Selection of a crystal with a given effective hole mass from a set of crystals of four elements

Calculations with r2SCAN+rVV10 in the unnamed code are used to find, among 9 crystals of four elements, a crystal whose effective hole mass equals 2.22 mₑ to within 0.04 mₑ. Only one candidate is calculated at a time.

Earlier calculations provide the band gap of every candidate, as summarised in the table below.

```
candidate    structure  band gap (eV)
ZnSiPbSe4          I-4           1.25
La2SnPbO6          R-3           2.47
AgCNO               Cm           2.57
Mg5CdPb6O12       I4mm           1.60
Mg2Cd4Se5S        P3m1           1.49
Ba4Zr5SnO15       Cmmm           3.50
Mg4ZnCd2O7          Cm           1.87
ZrTiCo2As2       P-4m2           1.25
CaCdSi2O6         C2/c           4.27
```

In earlier results for crystals of four elements, the band gap and the effective hole mass mostly increase together. This relation, limited to crystals of four elements, served as a guide in the search.

The search is started with Mg4ZnCd2O7, which gives 1.28 mₑ.

With the result below the target, Ba4Zr5SnO15 is selected next for its larger band gap of 3.50 eV. This yields 0.88 mₑ.

The result for Ba4Zr5SnO15 departs from the target despite the rule of thumb. Since the band gap is evidently not all that matters, the search is continued with the remaining candidates. As the value falls short of the target, a candidate with a larger band gap is chosen, namely CaCdSi2O6 (4.27 eV), which yields 2.21 mₑ.

This crystal is thus the one sought, and no further candidates were calculated. In total, three runs were made.